### Finding the share of As replaced by Ge that gives InAs (zinc blende) the wanted lattice parameter a

Which share of As replaced by Ge gives InAs (zinc blende) a lattice parameter a of 6.165 Å, within 0.001 Å? Calculations with PBE+D3 in CP2K settle this. The workflow accepts only 0, 6.25, 12.5 and 25 % as settings, so the answer has to come from this list.

At 12.5 %, the first calculation yields 6.159 Å. This is too low, and one run does not show which way to go, so we try 0 % next. It gives 6.155 Å. The linear estimate from the last two runs points to about 31.3 %, so we run the nearest setting, 25 %, and get 6.165 Å. With this result inside the tolerance, the search is complete.